The aim is to find the biaxial strain in the (11-20) plane at which the mean nearest-neighbour distance of SiC (P3m1) reaches 1.8936 Å, within 0.0007 Å. Calculations with r2SCAN in VASP are used to answer this. Calculations are available only at the settings 0, +0.75, +1.5 and +2.25 %.

The search begins at 0 %, where the result is 1.8842 Å. It is established that stretching a crystal usually moves its atoms apart. Since the value so far is too low, the search moved to +1.5 %, where the calculation gave 1.8936 Å. This meets the target of 1.8936 Å within the tolerance, and the search concludes after two runs.